At what biaxial strain in the (001) plane does the volume per atom of ZrHf2NbN4 (P2/m) come to 11.734 Å³, within 0.020 Å³? Calculations with SevenNet-0 in SevenNet will settle this. We should keep in mind that runs can only be made at the following settings: -2.4, -1.2, 0, +1.2 and +2.4 %.

The first calculation is done at -1.2 %. It gives 11.630 Å³.

The value so far is too low. Since stretching a crystal usually gives it more volume, the next setting should lie on the side this indicates, and so we take 0 %, which gives 11.731 Å³.

With this the target of 11.734 Å³ is reached within the tolerance, and the search ends after two runs.